The question addressed is at which biaxial strain in its plane the ionisation energy of ZrPtSn2Se8 (single layer) comes to 5.923 eV, within 0.010 eV. It is answered with PBE calculations in CP2K. The geometries used here were obtained from an earlier relaxation with PBEsol. Only the settings 0, +0.75, +1.5 and +2.25 % are available for runs.

The search is started at 0 %, where 5.763 eV is obtained. +1.5 % was chosen next and gave 5.918 eV. It was selected because the first run, made at an extreme setting, gave a value that was too low, which leaves only the settings on one side. This is within the tolerance, and the search ends after two runs.